AsF5 (I4/m): the pressure that gives a volume per atom of 12.6 Å³ within 0.1 Å³ is sought. Each run uses SevenNet-l3i5+D3(BJ) in SevenNet 0.13.0. The grid of settings is fixed at 0, 0.5, 1, 1.5 and 2 GPa, so every run has to use one of these.

Starting at 0 GPa: 14.0 Å³. As pressure lowers the volume per atom, a value that is too high calls for a step toward 1 GPa. That run gives 13.0 Å³. The last two runs put the target at about 1.40 GPa on a straight line. The closest setting, 1.5 GPa, gives 12.6 Å³. Close enough to the target of 12.6 Å³. Search finished.